In this exercise, the formation energy of 11 crystals that contain carbon is calculated one candidate at a time, using PBE in GPAW, until one comes within 0.0300 eV/atom of 0.8153 eV/atom. The following table gives the volume per atom for each candidate, as found in earlier calculations.

| candidate | structure | volume per atom (Å³) |
|---|---|---|
| TaNbSiC | P4/mmm | 14.22 |
| Cd6B2C3O3 | Pmm2 | 15.04 |
| ZrWC | P3m1 | 14.45 |
| Sc3NiC4 | Immm | 11.18 |
| Pb3C | P-4m2 | 28.27 |
| ZrHfC2 | P4/nmm | 12.81 |
| AlInCO | P6_3mc | 12.63 |
| Si5Ge4SnC2 | Cm | 18.70 |
| AlFe3C | Pm-3m | 10.70 |
| Nb2Si3C5 | P3m1 | 12.03 |
| Mo6C5 | C2/m | 11.36 |

Earlier results for crystals that contain carbon show that those with a larger volume per atom mostly have a higher formation energy, and we use this to guide the choice. The search begins with ZrHfC2, for which the result is −0.9641 eV/atom. To bring the value up, we pick a crystal with a larger volume per atom: Pb3C, at 28.27 Å³. This gives 0.8172 eV/atom. This crystal meets the requirement, so no further candidates need to be checked.